This section searches for the biaxial strain in the (0001) plane that brings the minimum optical phonon frequency of Li3P (P6_3/mmc) to 124.35 cm⁻¹, to within 0.40 cm⁻¹, using PBE+D3 calculations in VASP. Only the settings 0, +1, +2 and +3 % are available for runs.

Starting at 0 %, the calculation gives 129.44 cm⁻¹.
The first run used a setting at one end of the available range, and its result was too high. Only settings on one side of it remain, so the next run uses +2 %, which gives 124.08 cm⁻¹.
Since this falls within the tolerance, the search is complete after two runs.